# Searching crystals of space group Pm for a target longitudinal speed of sound

We are looking among 14 crystals of space group Pm for one with a longitudinal speed of sound of 6.81 km/s, give or take 0.10 km/s. Candidates are calculated one by one with MACE-MPA-0 in MACE.

The mean nearest-neighbour distance for each candidate is already known from earlier calculations:

```
candidate,mean nearest-neighbour distance (Å)
Ni3Cu3Sn2,2.57
PdPt3Si4,2.43
HfTiV2O8,1.84
Ni2PtRuSi4,2.35
CrInH2O4,1.42
Al2Ni2CuAg5,2.66
AlGa2As2P,2.42
SiGePb2O8,1.95
ZrNi3Si3Ge,2.36
NiPd3Ge4,2.47
ZrTi2NbSi4,2.51
NiCu2Sn,2.62
Mg4TeS3,2.52
Ti7PdSi8,2.46
```

Among crystals of space group Pm, those with a larger mean nearest-neighbour distance mostly have a lower longitudinal speed of sound, judging by earlier results. That shapes which candidate we try.

We start with SiGePb2O8. Its longitudinal speed of sound is 5.76 km/s.

That is too low, so we move to a crystal with a smaller mean nearest-neighbour distance: CrInH2O4, at 1.42 Å. It gives 6.76 km/s.

The search is done, since this crystal is the match. Total: two runs.